The target is a longitudinal speed of sound of 5.23 km/s, within 0.20 km/s. There are 13 crystals that contain phosphorus to choose from. Candidates are calculated one by one, using r2SCAN+D3(BJ) in GPAW.

The table lists the mean atomic mass of each candidate. These values are already known.

```
candidate      structure  mean atomic mass (u)
Li3P               Fm-3m                    13
AlGaInP3            P3m1                    51
GaBP2              P-4m2                    36
LiPSe2                Cc                    49
GaIn3P4             Amm2                    67
GaIn3Sb2P2          Amm2                    90
LiZnP       half-Heusler                    34
AlP             wurtzite                    29
AlGaSbP             Pmm2                    62
InP             wurtzite                    73
BP           zinc blende                    21
LiPSe2              C2/m                    49
InP          zinc blende                    73
```

Earlier results cover crystals that contain phosphorus. In them, the longitudinal speed of sound is mostly lower where the mean atomic mass is higher. This helps decide which candidate to try.

1. The first calculation is for GaIn3Sb2P2. It gives a longitudinal speed of sound of 4.29 km/s.
2. This lies below the target. A lower mean atomic mass should help. InP (wurtzite) is taken next, with a mean atomic mass of 73 u. The result is 4.95 km/s.
3. Use a straight line through the two latest results. It suggests a mean atomic mass of about 66 u. The nearest candidate left is GaIn3P4, at 67 u. It gives 5.22 km/s.

This crystal meets the target of 5.23 km/s. The search is complete.